**Finding the pressure at which Zn3GaNi3Sb (Amm2) reaches a target mean nearest-neighbour distance**

We look for the pressure that brings the mean nearest-neighbour distance of Zn3GaNi3Sb (Amm2) to 2.473 Å (tolerance 0.001 Å), using LDA in CP2K 2026.2. Runs are possible only at 0, 4, 8 and 12 GPa.

The first try uses 0 GPa and yields 2.477 Å.

With the value too high, the search turns to 4 GPa, because pressure usually brings the atoms closer together. The run gives 2.470 Å.

No setting reaches 2.473 Å within the tolerance. 0 GPa and 4 GPa are neighbours, and their results bracket the target, but neither lies within the tolerance. The closest is 4 GPa, with 2.470 Å. A straight line between the two results reaches 2.473 Å at about 2.3 GPa.